Among 13 crystals that contain cobalt, we look for an elastic constant C33 of 231 GPa within 10 GPa, calculating one candidate after another with SevenNet-l3i5 in SevenNet 0.13.0. Below is the volume per atom of each candidate, as obtained in earlier calculations.

```
candidate            volume per atom (Å³)
MnCoMo2Ge2 (P3m1)                    13.8
Ti2Al5Co2Rh5 (P4mm)                  13.5
CoPdGe (P-62m)                       13.8
CoPtSi4 (P4/mmm)                     14.3
InCoAu (P6_3/mmc)                    16.6
Co3IrSi4 (R3)                        11.6
AlCo6Mo (P-6m2)                      11.4
CoNi6Pt (R-3m)                       11.5
CdCoSi2As2 (R3m)                     17.6
TaNb3Co8 (R3m)                       12.8
Co2NiIrGe2 (P-4m2)                   13.2
Rb2ZnCoCl6 (P-3m1)                   26.6
Ti3TaCo8 (R3m)                       12.3
```

For crystals that contain cobalt, earlier results link a larger volume per atom to a lower elastic constant C33 in most cases. Candidates are picked with this in mind. Starting with Co2NiIrGe2, we obtain 311 GPa. This is too high, so the next candidate has a larger volume per atom: CdCoSi2As2, with 17.6 Å³. It gives 85 GPa. From the last two results, a linear estimate points to a volume per atom of roughly 14.8 Å³. Among those left, CoPtSi4 is closest with 14.3 Å³. It returns 199 GPa. Linear estimate from the last two results: a volume per atom of about 13.4 Å³. The nearest remaining candidate, Ti2Al5Co2Rh5 at 13.5 Å³, gives 229 GPa. That meets the target of 231 GPa within the tolerance. The search ends here, after four runs.